Matching the mean nearest-neighbour distance of TiVP2S6 (single layer) to a target through the biaxial strain in its plane

At which biaxial strain in its plane does the mean nearest-neighbour distance of TiVP2S6 (single layer) reach 2.1296 Å, within 0.0010 Å? Calculations with LDA in GPAW 26.7.0 answer this. No setting other than -1.6, -0.8, 0, +0.8 and +1.6 % can be run.

Starting at -0.8 %, we obtain 2.1199 Å. The current value is too low. Stretching a crystal usually moves its atoms apart, so 0 % is the next choice, and it gives 2.1248 Å.

A straight line through the last two runs reaches the target near +0.78 %. The nearest available setting, +0.8 %, gives 2.1303 Å. The result is within tolerance, which ends the search after three runs.